Which biaxial strain in the (001) plane brings the band gap of Sc2Si2O7 (C2/m) to 4.19 eV, within 0.01 eV? PBE calculations in Quantum ESPRESSO give the answer. Calculations can be done at -2, -1, 0, +1 and +2 % and at no other settings.

A first run at 0 % yields 4.31 eV.

This is above the target. With a single run the direction is unclear, so +1 % is tried next: 4.28 eV.

Right direction, not far enough. Next is +2 %, which gives 4.20 eV.

This is within tolerance of the target, so the search ends.